Finding the biaxial strain in the (001) plane that gives InP (zinc blende) a target volume per atom

We look for the biaxial strain in the (001) plane at which InP (zinc blende) has a volume per atom of 25.052 Å³, within 0.030 Å³, using Vashishta calculations in LAMMPS 22 Jul 2025. Calculations are available only at the following settings: -1, 0, +1 and +2 %.

At 0 %, the result is 25.262 Å³. The value so far is too high. Since stretching a crystal usually gives it more volume, the next run moves to -1 %, which gives 25.037 Å³. Here the result meets the tolerance, and the search ends.